# Searching among sheets that contain selenium for a target minimum direct gap

We search among 8 sheets that contain selenium for a crystal with a minimum direct gap of 0.911 eV, within 0.030 eV. We calculate the minimum direct gap for one candidate at a time with PBE+rVV10L in VASP 6.6.1. Earlier calculations provide the mean nearest-neighbour distance of each candidate, listed in the following table.

```
candidate,form,mean nearest-neighbour distance (Å)
SnSeS,single layer,2.648
Sn2SeS,2 layers,2.690
TiSe2,single layer,2.581
ZrSe2,2 layers,2.700
MoSe2,single layer,2.538
InSbTe2Se,single layer,2.945
WSe2,single layer,2.542
BiSbTe2Se,single layer,3.027
```

The choice of candidates follows a trend seen in earlier results for sheets that contain selenium. In these, a larger mean nearest-neighbour distance usually comes with a smaller minimum direct gap. The first candidate is WSe2, whose minimum direct gap comes out at 1.611 eV. This is too high, so we turn to a crystal with a larger mean nearest-neighbour distance: InSbTe2Se, with a mean nearest-neighbour distance of 2.945 Å, gives 0.618 eV. The value falls short of the target. We therefore choose Sn2SeS, whose mean nearest-neighbour distance is smaller at 2.690 Å, and obtain 0.915 eV. This crystal fulfils the criterion, which concludes the search.